The task is to find which of 9 crystals of space group P3m1 has an elastic constant C11 of 293 GPa, within 8 GPa. The elastic constant C11 is calculated for one candidate at a time with PET-MAD-S 1.6 in UPET. Values of mean nearest-neighbour distance for each candidate, from earlier calculations, are listed below.

```
candidate    mean nearest-neighbour distance (Å)
Al2GaAs2N                                  2.198
Cd4TeS3                                    2.577
Al6AsN5                                    1.937
GeSn2C                                     2.313
CuSbS2                                     2.392
Ga2In4Sb3P3                                2.577
In3As2P                                    2.598
Hf2TaNbN4                                  2.214
SnPbC2                                     2.219
```

Earlier results show that elastic constants C11 of crystals of space group P3m1 mostly fall as their mean nearest-neighbour distances rise. The choice of candidates follows this.

For GeSn2C, the first candidate, the calculated elastic constant C11 is 118 GPa. Since the value is below the target, Al6AsN5 is chosen next for its smaller mean nearest-neighbour distance of 1.937 Å. It yields 289 GPa. With this result the target of 293 GPa is met. This is the crystal sought.